### Among crystals that contain sodium, one with the right maximum zone-centre phonon frequency without LO shift

One by one, 12 crystals that contain sodium can be calculated with PET-OMat-S in UPET. The question is which of them has a maximum zone-centre phonon frequency without LO shift of 129 cm⁻¹, within 10 cm⁻¹. From earlier calculations, the bulk modulus of each candidate is already known:

```
candidate	bulk modulus (GPa)
NaLiIn2Se4 (C222_1)	24.8
NaZnGe (P4/nmm)	33.6
Na2GePbS4 (C2/m)	24.1
NaHgSb (P4/nmm)	22.9
NaScInHg (P4/nmm)	45.3
NaHgBr2 (R-3m)	20.0
Na4Fe4As3P (Pmm2)	41.7
NaYNi4Si2 (P-6m2)	61.9
NaNbSO2 (P4/mmm)	129.3
NaGdInHg (P4/nmm)	38.0
Na2Cu2WO6 (C2/m)	65.1
NaH (rock salt)	26.9
```

A pattern from earlier results for crystals that contain sodium helps here: those whose bulk modulus is higher mostly have a maximum zone-centre phonon frequency without LO shift that is higher. First up is NaScInHg, which gives 203 cm⁻¹. That is too high, so the next candidate should have a lower bulk modulus: NaZnGe, at 33.6 GPa. It gives 182 cm⁻¹. Since the result is too high, the search turns to NaLiIn2Se4, whose bulk modulus is lower at 24.8 GPa. Its result is 308 cm⁻¹. The result for NaLiIn2Se4 moved away from the target, against the rule of thumb, so bulk modulus is not all that counts. The search continues. Since the result is too high, the search turns to NaHgBr2, whose bulk modulus is lower at 20.0 GPa. Its result is 129 cm⁻¹. This crystal meets the target, and the search stops here.